The task is to find, among 11 crystals that contain lead, one whose effective electron mass is 0.43 mₑ within 0.01 mₑ. The effective electron mass comes from r2SCAN calculations in VASP 6.6.1, run for one candidate at a time.

For each candidate, the band gap from earlier calculations is as follows.

```
candidate,band gap (eV)
TlPbI3 (cubic perovskite),1.6
BaHf2PbO6 (I4mm),4.0
TaPbAsO6 (P312),2.0
CdPb2Te3 (P-3m1),0.3
BaSrZrPbO6 (F-43m),2.9
Cs2CdPbBrCl5 (Pmmm),1.7
Pb4TeSeS2 (Fmm2),0.8
ZnCdPb10Te12 (C2/m),0.5
Cs3Sn2PbI9 (P-3m1),0.8
SrTiPb2O6 (P4mm),1.0
CsPbIF2 (P4/mmm),2.5
```

Among crystals that contain lead, a larger band gap has mostly gone with a larger effective electron mass in earlier results, so the next candidate is chosen accordingly.

The first candidate is TlPbI3, with an effective electron mass of 0.17 mₑ.

Since the value falls short, a candidate with a larger band gap comes next. That is BaSrZrPbO6 (2.9 eV), which gives 0.38 mₑ.

The last result lies below the target. Going to a larger band gap, the choice is BaHf2PbO6 with 4.0 eV, giving 0.43 mₑ.

After three runs, the target is met by BaHf2PbO6 with 0.43 mₑ.